For SiSn (wurtzite), we look for the biaxial strain in the (0001) plane at which the density equals 4.357 g/cm³ within a tolerance of 0.005 g/cm³. The answer is found by running TPSS calculations in VASP 6.6.1 at several settings. Calculations in this data set can be run only at -0.5, 0, +0.5 and +1 %, and no intermediate settings are available.

At +1 %, the starting point, the calculation yields 4.323 g/cm³.
The result up to here was too low. Given that stretching a crystal usually lowers its density, the appropriate next setting was 0 %, and it gave 4.393 g/cm³.
According to a linear estimate based on the last two runs, the target is reached at about +0.51 %. The nearest available setting is +0.5 %, where the result is 4.358 g/cm³.
The result falls within the tolerance around the target 4.357 g/cm³, which ended the search after three runs.